# Screening crystals that contain tin for a given longitudinal speed of sound

We search 8 crystals that contain tin for a longitudinal speed of sound of 6.418 km/s, allowing 0.100 km/s. The longitudinal speed of sound of each candidate is computed separately with MACE-MPA-0 in MACE. The following table gives the known mean atomic mass for all candidates.

```
candidate	mean atomic mass (u)
AgPd2Sn (P4/mmm)	109.86
SnSb7 (R3m)	121.38
SrAu2SnO4 (P-3m1)	83.03
Ge7Sn2Pb3 (P3m1)	113.95
Cu4SiGeSn2O12 (R3)	39.22
AuPd3SnBi (P3m1)	140.65
Ge2SnPb (P-4m2)	117.79
KYSn2O6 (Fm-3m)	46.14
```

In earlier results for crystals that contain tin, the mean atomic mass and the longitudinal speed of sound mostly moved in opposite directions, with a higher mean atomic mass matching a lower longitudinal speed of sound. This informs which candidate comes next. First, SnSb7: the result is 2.719 km/s. The result falls short of the target. We move to a lower mean atomic mass and take Cu4SiGeSn2O12 (39.22 u), which yields 6.462 km/s. With this, the crystal that was looked for is found.